This section searches 8 single layers that contain bromine for a band gap of 2.927 eV within 0.100 eV, calculating one candidate after another with rev-vdW-DF2 in VASP 6.6.1. The mean nearest-neighbour distance of each candidate is known from earlier calculations and is listed below.

| candidate | mean nearest-neighbour distance (Å) |
|---|---|
| NiIBr | 2.615 |
| VFeBr6 | 2.514 |
| CrFeBr6 | 2.508 |
| TiBrO | 2.215 |
| BiBr3 | 2.892 |
| In2BrCl | 2.927 |
| Al2InTlBr8 | 2.632 |
| TiMnS2Br2 | 2.476 |

Rule from earlier results, limited to single layers that contain bromine: a larger mean nearest-neighbour distance mostly goes with a larger band gap. This rule guides the choice.

TiBrO is calculated first. Its band gap is 0.000 eV. The result falls short of the target. The next candidate has a larger mean nearest-neighbour distance: Al2InTlBr8 (2.632 Å), giving 2.364 eV. The value is below the target, which calls for a larger mean nearest-neighbour distance. BiBr3, at 2.892 Å, gives 2.923 eV. The tolerance is met, and this crystal is the one looked for. The search took three runs.